The aim is to find, among 10 crystals that contain aluminium, one with a shear modulus of 61 GPa within 3 GPa. Candidates are calculated one after the other with PET-OMat-S in UPET.

The volume per atom of each candidate, known from earlier calculations, is listed below.

\begin{tabular}{lrr}
\hline
candidate & structure & volume per atom (Å³) \\
\hline
Al3Co8Si5 & P1 & 11.251 \\
Al10CoW & R-3 & 15.136 \\
Al4Ir2Ru2Mo & P3m1 & 17.103 \\
AlRuBi2O6 & R-3 & 11.925 \\
Ta2AlCu & Pmmm & 15.927 \\
MnAl & P4/mmm & 13.294 \\
Al2Ga2SbAsP2 & P-4 & 23.584 \\
Al2GaSbAs2 & I-4m2 & 25.788 \\
V3Al3BiSb2 & C2 & 17.488 \\
Ta2AlC & R3m & 14.527 \\
\hline
\end{tabular}

For crystals that contain aluminium, earlier results indicate that the shear modulus is mostly lower where the volume per atom is larger. The choice of candidates follows this.

Starting with Ta2AlCu, the result is 55 GPa. The result falls short of the target. The next candidate therefore has a smaller volume per atom: Al10CoW (15.136 Å³), which gives 60 GPa. This result lies within the tolerance, so this crystal is the one looked for.